I wanted to find the strain along [010] under uniaxial stress at which Li2PdO2 (Immm) had a volume per atom of 10.15 Å³, to within 0.01 Å³, and ran PBEsol calculations in VASP 6.6.1 to find it. The calculations could only be run at -2.25, -1.5, -0.75 and 0 %.

The starting point was 0 %, and the run there gave 10.24 Å³.

With the result too high, I used the fact that stretching a crystal usually gives it more volume to pick the side of the next step. -1.5 % gave 10.15 Å³.

That was within the tolerance of the target, so the search stopped there.